At what biaxial strain in the (110) plane does BaSrHf2O6 (P4/mmm) reach an in-plane stress of -4.858 GPa, within 1.000 GPa? I worked it out with PET-OMAD-S calculations in UPET 0.3.1. I can only run the calculations at -3, -1.5, +1.5 and +3 %, so the answer has to come from one of those settings.

At +3 % the first calculation gives 8.610 GPa. So far the value is too high. We know that more stretching needs more tensile stress, so the next setting I tried was -1.5 %. It gave -5.166 GPa. That falls inside the tolerance, and the search took two runs in total.